Which of the crystals that contain oxygen has the wanted effective electron mass

Here the target is an effective electron mass of 0.20 mₑ, within 0.05 mₑ. There are 15 crystals that contain oxygen to choose from. We work through them one at a time with WC in SIESTA. The table shows the minimum direct gap for every candidate, taken from earlier calculations.

| candidate | minimum direct gap (eV) |
|---|---|
| Sr3ZrTi2O9 (P-3m1) | 2.4 |
| SrHfO2F2 (R3m) | 4.6 |
| Zn3CdO4 (Amm2) | 0.4 |
| MgZn5O6 (P-3m1) | 1.5 |
| Ba2ZrPbO6 (P4/mmm) | 1.4 |
| Hf2SiGeO8 (I-4) | 4.4 |
| KBiO2 (R-3m) | 1.6 |
| ZnGaTlO4 (R3m) | 0.4 |
| BaSrTi2O6 (Amm2) | 1.9 |
| NbAlO4 (P2/c) | 3.3 |
| Sr2ZrPbO6 (Fm-3m) | 2.3 |
| NaZr2BiO6 (P4/mmm) | 2.4 |
| ScGaCu2O4 (P-3m1) | 1.5 |
| SrHfO3 (Imma) | 4.0 |
| In4SiO8 (C2/m) | 1.2 |

Earlier work on crystals that contain oxygen helps here. In those crystals, the effective electron mass mostly rises as the minimum direct gap rises. So we pick candidates accordingly. First up is Hf2SiGeO8, with a result of 1.13 mₑ. Too high. The next candidate should have a smaller minimum direct gap. We take BaSrTi2O6 (1.9 eV), which gives 0.56 mₑ. This is above the target. Next comes In4SiO8, whose minimum direct gap is smaller: 1.2 eV. It gives 0.21 mₑ. The search ends here. This crystal is the one.